Calculations with VASP, using LDA, are employed to determine the biaxial strain in the (0001) plane at which the volume per atom of Ag2SiTeO6 (R3) equals 12.167 Å³ to within 0.020 Å³. Calculations are, however, available only at 0, +1.2, +2.4 and +3.6 %, so the answer must be drawn from these settings alone.

A first calculation at +1.2 % produces 11.953 Å³. +2.4 % is the setting taken next. The reasoning is straightforward: the value is at present too low, and stretching a crystal usually gives it more volume. At +2.4 % the calculation gives 12.073 Å³. A linear estimate from the last two points places the target near +3.3 %, so the next run is at +3.6 %, the closest setting available. It gives 12.173 Å³. This agrees with the target of 12.167 Å³ to within the tolerance, and the search ends after three runs.